# Finding the strain along [010] under uniaxial stress that gives HfTiPb2O6 (Pmm2) a chosen mean nearest-neighbour distance

This section searches for the strain along [010] under uniaxial stress that gives HfTiPb2O6 (Pmm2) a mean nearest-neighbour distance of 2.0565 Å, within 0.0004 Å, using MACE-MPA-0 in MACE 0.3.16. In this workflow the setting can take the values -0.75, 0, +0.75 and +1.5 % and nothing in between.

The search begins with a run at +0.75 %, which gives 2.0624 Å. The current value is too high. Since stretching a crystal usually moves its atoms apart, the next setting has to lie on the side that corrects this, which is 0 %. It gives 2.0595 Å. The linear estimate from the last two runs is about −0.78 %, so the next run is at −0.75 %, the nearest available setting. It gives 2.0563 Å. With that, the target is reached within the tolerance and the workflow stops.